The mean nearest-neighbour distance of TaNbC2 (R-3m) depends on the strain along [11-20] under uniaxial stress. The setting at which it reaches 2.223 Å, within 0.001 Å, is located here by calculations with PBE in CP2K. It should be understood that results can be obtained solely at 0, +1, +2 and +3 %.

The search begins at +3 %, where the value obtained is 2.218 Å.

The next run uses +1 % and gives 2.223 Å. It was chosen because the first run, at a setting at one end of the range, had given a value that was too low, which left only settings on one side. The deviation from the target is within the tolerance, and the search ends here.